## On the biaxial strain in the (100) plane required for a target volume per atom in Ni2PdPtSi4 (Pm)

This section determines the biaxial strain in the (100) plane at which the volume per atom of Ni2PdPtSi4 (Pm) reaches 13.10 Å³, within 0.03 Å³. The answer is obtained from PBEsol calculations in VASP 6.6.1. The available runs are restricted to the settings -1.2, 0, +1.2 and +2.4 %.

The search starts at 0 %, where the result is 13.29 Å³.
It is known that stretching a crystal usually gives it more volume. With the present value too high, the appropriate next setting is -1.2 %, and it gives 13.12 Å³.
The value is within the tolerance of the target, so the search stops here, after two runs in total.